# Search over pressure for a chosen mean nearest-neighbour distance of YCuSO (Pmm2)

The target was a mean nearest-neighbour distance of 2.095 Å for YCuSO (Pmm2), within 0.004 Å, reached by varying the pressure. The calculations used PBEsol in ABINIT 10.8.3. Runs were possible only at 0, 5, 10, 15 and 20 GPa.

The first run, at 5 GPa, gave 2.131 Å. The last value came out too high. As pressure usually brings the atoms closer together, the appropriate side was clear, and 15 GPa produced 2.096 Å. As this lay within the tolerance, the search stopped here, having used two runs.